The question is which of 14 point defects in crystals that contain calcium reaches a maximum gap near the Fermi level of 5.0 eV, within 0.2 eV. We answer it by calculating one candidate after the other with PBE in Quantum ESPRESSO.

The change in volume per atom of each candidate is known from earlier calculations and is listed below.

| candidate | crystal structure | defect | change in volume (%) |
|---|---|---|---|
| Ca2HN | P-3m1 | C-doped, cell of 36 atoms | 1.4 |
| Ca3PbF8 | Cmmm | Cl-doped, cell of 24 atoms | 6.8 |
| Ca3BN3 | P4/mmm | O-doped, cell of 28 atoms | 1.0 |
| Ca2NCl | P-3m1 | C-doped, cell of 36 atoms | 1.2 |
| CaAlF5 | C2/c | Ge-doped, cell of 28 atoms | 3.7 |
| CaMgF4 | Cmmm | Sb-doped, cell of 24 atoms | 6.2 |
| CaSnO3 | cubic perovskite | Sc-doped, cell of 40 atoms | 0.7 |
| CaF2 | fluorite | Cl-doped, cell of 24 atoms | 6.0 |
| BaCaTi2O6 | Pmm2 | Pb-doped, cell of 40 atoms | 1.2 |
| SrCaTi2O6 | I-42m | Ba-doped, cell of 40 atoms | 1.1 |
| Ca3SiO5 | R3m | Cu-doped, cell of 27 atoms | -1.6 |
| Ca2WMoO8 | C2 | 6.25% N | 1.3 |
| K2CaC2O6 | R-3m | Sr-doped, cell of 44 atoms | 1.9 |
| Na2CaOF2 | P4/mmm | Li-doped, cell of 24 atoms | -2.1 |

A useful guide comes from earlier results for point defects in crystals that contain calcium. Those with a larger change in volume per atom mostly have a larger maximum gap near the Fermi level, so we pick candidates with this in mind.

The first candidate is O-doped Ca3BN3, and its maximum gap near the Fermi level comes out as 0.3 eV.

We fall short of the target, so the next candidate is Cl-doped Ca3PbF8, with a larger change in volume per atom of 6.8 %. Its result is 4.9 eV.

That is close enough to the target of 5.0 eV, so this crystal is our answer.